### Screening of crystals of space group R-3m for a target Young's modulus

It is to be found which of 10 crystals of space group R-3m reaches a Young's modulus of 141 GPa to within 10 GPa. For this, PBEsol calculations in the unnamed plane-wave code are run on one candidate at a time. Earlier calculations provide the mean nearest-neighbour distance of every candidate, as shown below.

```
candidate	mean nearest-neighbour distance (Å)
ZrSi5N8	1.8438
Cs2Pb2O3	2.4636
HfZn3Ga3	2.7405
ScTiN2	2.1408
TaCrC2	2.1144
Nb2V3Mo	2.6658
Zr5Al2C3	2.4235
KAsO2	2.3270
HfZn3Al3	2.7778
Hf2Ta3C5	2.2392
```

In choosing candidates, use is made of earlier results for crystals of space group R-3m, in which a lower Young's modulus was mostly found where the mean nearest-neighbour distance was larger.

A first calculation was made for Zr5Al2C3, giving 253 GPa. That is too high, so the next candidate should have a larger mean nearest-neighbour distance: Nb2V3Mo, with a mean nearest-neighbour distance of 2.6658 Å. It gives 176 GPa. A linear estimate from the last two results places the target near a mean nearest-neighbour distance of 2.7759 Å. The closest remaining candidate is HfZn3Al3, at 2.7778 Å, for which 135 GPa was obtained. This is the crystal that was looked for, and no further candidates are examined. In total, three runs were required.